The task is to find, among 12 films with (11-20) faces, one with an ionisation energy of 8.0 eV within 0.1 eV. Each candidate is calculated in turn with revPBE in GPAW. The crystal structures were relaxed beforehand with another method, PBE.

Known band gaps of the candidates, from earlier calculations, are listed below.

```
candidate,crystal structure,film,band gap (eV)
CaClF(11-20),P6_3/mmc,3.9 Å,5.6
Hg2TeSe(11-20),P3m1,9.1 Å,0.8
BaSrF4(11-20),R-3m,8.6 Å,5.4
Zn6Cd2TeS7(11-20),–,"8 Å, Te at the surface",2.3
MgHgS2(11-20),R3m,4.1 Å,2.7
ZnS(11-20),wurtzite,7.7 Å,2.7
AlInAsP(11-20),R3m,8.2 Å,1.4
AlGaSbP(11-20),P3m1,4.1 Å,1.7
AlGaInP3(11-20),P3m1,8.0 Å,1.5
Zn3CdS4(11-20),–,"8 Å, S at the surface",2.4
Si3GeSn2C4(11-20),P3m1,3.4 Å,0.9
GaInSbAs(11-20),R3m,8.8 Å,0.8
```

Among films with (11-20) faces, a larger band gap has mostly gone with a higher ionisation energy in earlier results, so the search uses this as a guide.

1. For AlGaInP3(11-20), the first candidate, the calculation gives 5.4 eV.
2. Too low. Next is CaClF(11-20), chosen for its larger band gap of 5.6 eV, and it gives 8.0 eV.

This is the crystal that was looked for, so the search ends here.